The task is to identify, among 14 crystals of space group P4mm, one with a volume per atom of 11.49 Å³ within 0.30 Å³. Calculations with PBE in VASP 6.6.1 are carried out for one candidate at a time.

Each candidate's mean atomic mass, known beforehand, is given in the following table.

```
candidate     mean atomic mass (u)
Zr2As3Se                        81
AlInCoCu                        66
Zr2VMoN4                        48
CrFe2Ni                         56
TaNbAs2O10                      42
NaSc2NbO6                       30
LiTaAlBiO6                      52
CoPO3                           28
AlPt2Ir2As                     146
TiCoCuPd                        69
Ta3SbS10                        70
Ga2Fe3Co3Ir2                    87
CrBiO3                          62
LiTiNiCu                        44
```

Among crystals of space group P4mm, earlier results indicate that a higher mean atomic mass mostly goes with a larger volume per atom. The selection of candidates is guided accordingly.

The search started from Zr2VMoN4, for which the calculated volume per atom is 10.99 Å³. The last result is too low, so a crystal with a higher mean atomic mass was taken next: CrFe2Ni, with a mean atomic mass of 56 u. It gave 11.31 Å³. The result matches the target of 11.49 Å³, so this is the crystal that was looked for.